We sought, among 14 crystals that contain hafnium, a crystal with a mean nearest-neighbour distance of 2.1626 Å to within 0.0200 Å. Candidates were calculated one after another with PBEsol using Quantum ESPRESSO 7.5.

The candidates and their previously known mean atomic mass are as follows.

| candidate | structure | mean atomic mass (u) |
|---|---|---|
| Cs4HfTiCl12 | R-3m | 65.7 |
| HfMo3N4 | P-3m1 | 65.3 |
| ZrHfSiGe | Pm | 92.6 |
| Hf2WMoN4 | P-6m2 | 86.6 |
| ZrHf2SnO8 | Pmmm | 57.9 |
| Hf3Ti5N4 | Amm2 | 69.2 |
| Cs4HfSnCl12 | R-3m | 69.7 |
| Hf4AlN3 | P6_3/mmc | 97.9 |
| HfNb5N6 | P-6m2 | 60.6 |
| Hf2SiN4 | spinel | 63.0 |
| Hf4Zn3SnO12 | Im-3 | 61.0 |
| ZrHf3O8 | P-42m | 62.9 |
| HfAlTlP2 | P-4m2 | 94.4 |
| HfSnO3 | R3m | 69.0 |

Among crystals that contain hafnium, a higher mean atomic mass has mostly been found together with a larger mean nearest-neighbour distance in earlier results, and the selection of candidates was guided accordingly.

The search started with Hf4Zn3SnO12, whose mean nearest-neighbour distance comes out as 2.0798 Å. The value lies below the target. The next candidate, HfMo3N4, has a higher mean atomic mass of 65.3 u and gives 2.1738 Å. The result lies within the tolerance, and this crystal is therefore the one sought.